Setting the volume per atom of ScGaIn2O6 (R3) by varying the biaxial strain in the (10-10) plane

The aim here is to find the biaxial strain in the (10-10) plane at which the volume per atom of ScGaIn2O6 (R3) comes to 11.341 Å³, within 0.040 Å³. Each step is a PBEsol calculation run in VASP 6.6.1. Since calculations could be done at -3, -1.5, 0, +1.5 and +3 % only, the question must be answered among these values.

At 0 %, the starting point, the result is 11.698 Å³.

-3 % is the next choice: the value is too high, and stretching a crystal usually gives it more volume. It yields 11.334 Å³.

The result is therefore acceptable and no further runs are needed.